Which of 13 films with (10-10) faces has an electron affinity of 3.375 eV, within 0.090 eV? The electron affinity is calculated with HSE06 in VASP, one candidate at a time. The crystal structures had been relaxed with PBEsol before these calculations. Values of the band gap, taken from earlier calculations, are listed for all candidates.

| candidate | crystal structure | film | band gap (eV) |
|---|---|---|---|
| Cd3TeSe2(10-10) | – | 11 Å, Te at the surface | 1.58 |
| Zn3Te2Se(10-10) | – | 11 Å, Se at the surface | 2.52 |
| CdSe(10-10) | wurtzite | 11.2 Å | 2.07 |
| AlN(10-10) | wurtzite | 8.1 Å | 3.75 |
| InAs(10-10) | wurtzite | 14.9 Å | 1.05 |
| Sc2Al3GaN6(10-10) | – | 9 Å, Sc at the surface | 2.89 |
| LiBr(10-10) | wurtzite | 14.3 Å | 6.12 |
| LiSbTe2(10-10) | P-3m1 | 7.4 Å | 1.54 |
| Sc2GaInO6(10-10) | P-3m1 | 8.7 Å | 3.45 |
| ZnBe3Cd2Te3Se3(10-10) | P31m | 12.2 Å | 2.68 |
| InSb(10-10) | wurtzite | 8.0 Å | 1.27 |
| AlAs(10-10) | – | 14 Å, As at the surface | 2.15 |
| Ge(10-10) | P6_3/mmc | 3.5 Å, H-capped | 2.17 |

Within films with (10-10) faces, earlier results show band gap and electron affinity mostly moving in opposite directions, a larger band gap with a smaller electron affinity. This guides the search. First candidate: InSb(10-10). Its electron affinity comes out as 3.663 eV. This is too high, so the next candidate has a larger band gap: Cd3TeSe2(10-10), with 1.58 eV. It gives 3.950 eV. The rule of thumb fails for Cd3TeSe2(10-10), whose result lies further from the target. The band gap is not the only factor. Since the value is too high, we try Zn3Te2Se(10-10), whose band gap is larger at 2.52 eV. The result is 3.413 eV. The result is within the tolerance. This crystal is the one sought, found after three runs.